This search asks which of 13 crystals with the Heusler structure reaches a minimum optical phonon frequency of 162.14 cm⁻¹, within 6.00 cm⁻¹. We use r2SCAN in VASP and calculate one candidate at a time.

For each candidate, the mean nearest-neighbour distance is known from previous calculations. These values are collected here.

```json
[
  {"candidate": "Co2CuSn", "mean nearest-neighbour distance (Å)": 2.54},
  {"candidate": "CuPd2Sn", "mean nearest-neighbour distance (Å)": 2.72},
  {"candidate": "NbPtRu2", "mean nearest-neighbour distance (Å)": 2.70},
  {"candidate": "Mg2AuAs", "mean nearest-neighbour distance (Å)": 2.88},
  {"candidate": "MnAlNi2", "mean nearest-neighbour distance (Å)": 2.50},
  {"candidate": "TiNbRu2", "mean nearest-neighbour distance (Å)": 2.70},
  {"candidate": "Sr2AuAs", "mean nearest-neighbour distance (Å)": 3.30},
  {"candidate": "V2RuMo", "mean nearest-neighbour distance (Å)": 2.62},
  {"candidate": "MnNi2Sb", "mean nearest-neighbour distance (Å)": 2.61},
  {"candidate": "ScInPt2", "mean nearest-neighbour distance (Å)": 2.84},
  {"candidate": "CrCo2Ge", "mean nearest-neighbour distance (Å)": 2.46},
  {"candidate": "KAg2Sb", "mean nearest-neighbour distance (Å)": 3.13},
  {"candidate": "YInAu2", "mean nearest-neighbour distance (Å)": 3.01}
]
```

To choose among the candidates, we relied on a trend seen in earlier results for crystals with the Heusler structure: a larger mean nearest-neighbour distance mostly goes with a lower minimum optical phonon frequency. The first candidate is MnNi2Sb, and its minimum optical phonon frequency comes out as 118.91 cm⁻¹. Since we are below the target, we look for a smaller mean nearest-neighbour distance. For CrCo2Ge it is 2.46 Å, and the result is 225.67 cm⁻¹. A straight line through the last two results puts the target at a mean nearest-neighbour distance of about 2.55 Å. Of the candidates left, Co2CuSn comes nearest, with 2.54 Å, and it gives 191.38 cm⁻¹. After three runs, the search ends without a match. The results so far and the rule that guided the search indicate that the crystal we want should have a mean nearest-neighbour distance between 2.54 Å and 2.61 Å. None of the candidates left untried falls in that range, however. The closest result came from Co2CuSn, at 191.38 cm⁻¹.